# Finding a crystal with a chosen work function among single layers

Here we ask which of 12 single layers comes within 0.06 eV of a work function of 3.82 eV. Calculations with r2SCAN+D3(BJ)-ATM in the unnamed code are run for one candidate after another.

Earlier calculations give us a starting point: the mean nearest-neighbour distance of each candidate, shown in the table below.

```
candidate,mean nearest-neighbour distance (Å)
VWS4,2.361
NbSbS4,2.494
TaSnS4,2.487
HfTaSe4,2.613
TaWS4,2.422
NbSnS4,2.498
NbMoSe4,2.549
ZrTiTe4,2.810
TaNbSb2S8,2.487
TaS2,2.469
Ta5Te2,2.875
ReMoS4,2.381
```

We can use what earlier results tell us about single layers. In these, the ones with a larger mean nearest-neighbour distance mostly have a smaller work function, and this steers the search.

Our first calculation is for ZrTiTe4, with a result of 4.94 eV. That is too high, so next we take a crystal with a larger mean nearest-neighbour distance: Ta5Te2, whose mean nearest-neighbour distance is 2.875 Å. It gives 3.81 eV. That makes this crystal the one we wanted, and the search is done.